### Finding the pressure that sets the lattice parameter a of TiCu (P4/nmm)

Which pressure gives TiCu (P4/nmm) a lattice parameter a of 3.021 Å, within 0.003 Å? Runs with LDA in CP2K are used to find it. Runs are available only at 0, 3, 6 and 12 GPa.

Starting at 0 GPa, the calculation gives 3.056 Å. So far the result is too high. Because pressure usually shortens the lattice parameters, the search moved to 6 GPa. That run gave 3.019 Å. This value lies close enough to the target of 3.021 Å. The search is complete.